# Matching a target shear modulus within crystals of four elements

Among 12 crystals of four elements we look for a crystal whose shear modulus is 24.2 GPa to within 1.0 GPa. Each candidate is calculated separately with PBE, using the unnamed code.

The formation energy of each candidate is known from earlier calculations and is listed below.

| candidate | structure | formation energy (eV/atom) |
|---|---|---|
| GaIn2As2N | Imm2 | −0.017 |
| Sc2TaNbO8 | C2 | −3.080 |
| Al2Ga2AsP3 | R3m | −0.501 |
| In2SiGeO7 | Cm | −1.902 |
| Ga2In3As2P3 | Cm | −0.280 |
| Cd2PbSe2S | P-3m1 | −0.509 |
| Sc2B2S5O | C2 | −1.348 |
| ZnIn2GeO6 | P-6m2 | −1.397 |
| ZrTiPb2O6 | P4mm | −2.388 |
| Y2Al3In3N8 | Cmm2 | −0.720 |
| Ga2InCuO4 | P-6m2 | −1.353 |
| BaSrHf2O6 | P4/mmm | −3.307 |

For crystals of four elements, earlier results suggest that a higher formation energy usually comes with a lower shear modulus, so the choice follows that trend.

We start with Sc2TaNbO8, which gives 54.0 GPa. The value is too high. Moving to a higher formation energy, we calculate ZnIn2GeO6, whose formation energy is −1.397 eV/atom, and obtain 40.1 GPa. Since the value exceeds the target, we turn to a crystal with a higher formation energy, Cd2PbSe2S (−0.509 eV/atom). Its result is 24.5 GPa. This matches the target of 24.2 GPa within the tolerance. The crystal sought has been found.